We want the share of I replaced by Cl at which K2ReI6 (Fm-3m) has a density of 3.217 g/cm³, within 0.050 g/cm³. The calculations for this are done with SevenNet-0 in SevenNet. The available settings are 0, 33.3, 50, 83.3 and 100 %, and runs can only be done at these values.

We start at 100 % and get 3.080 g/cm³.

Here is what we know so far: the first run used the end of the range, and its value is too low. The remaining settings all lie on one side of it. Trying 83.3 % next, we get 3.312 g/cm³.

Between 83.3 % and 100 % there are no other settings to try, and the target of 3.217 g/cm³ falls between their results. Neither result is within the tolerance, though. The best we have is 83.3 %, at 3.312 g/cm³. A straight-line estimate puts the target at about 90 %.